At which biaxial strain in the (11-20) plane does AlInP2 (P3m1) have a mean nearest-neighbour distance of 2.4463 Å? A deviation of up to 0.0020 Å is accepted. The search uses GFN1-xTB calculations run in tblite 0.8.0. Calculations can be performed at -2, -1, 0, +1 and +2 % and at no other setting.

At 0 %, the first run gives 2.4371 Å. The last result was too low. It follows from physics that stretching a crystal usually moves its atoms apart. The search accordingly proceeds to +1 %. The run gives 2.4465 Å. The condition is fulfilled. No further runs are needed.